Calculations with GFN1-xTB in tblite are used to determine the share of Ge replaced by Sn at which the lattice parameter b of SiGe (Pmma) comes to 4.1002 Å, within a tolerance of 0.0100 Å. The calculations, however, can only be carried out at 0, 25, 50, 75 and 100 %, and at no other settings.

A first calculation at 50 % returns 4.1575 Å.

So far the value is above the target. To learn which way to go, we make a second run at 0 %, and it returns 4.0429 Å.

Drawing a straight line through the two latest results, we expect the target near 25 %. We therefore run at 25 %, the closest setting available, and obtain 4.0934 Å.

The result is close enough to the target value of 4.1002 Å to fall within the tolerance, and the search is complete after three runs.